Finding the pressure at which SrBi2O6 (P-31m) reaches a given band gap

We wish to determine the pressure for which SrBi2O6 (P-31m) has a band gap of 3.07 eV, allowing a tolerance of 0.01 eV. Each trial is a calculation with HSE06, carried out in VASP. Runs may be carried out at 0, 2.5, 5 and 7.5 GPa, and at no other settings.

The first run, at 2.5 GPa, gives 2.95 eV.

This value is too low. One run alone cannot show which way to go, so we next calculate at 0 GPa, with the result 2.87 eV.

The value has moved the wrong way, so the next setting, 7.5 GPa, lies on the other side. It gives 3.07 eV.

This lies within the tolerance of the target, and the search ends here after three runs.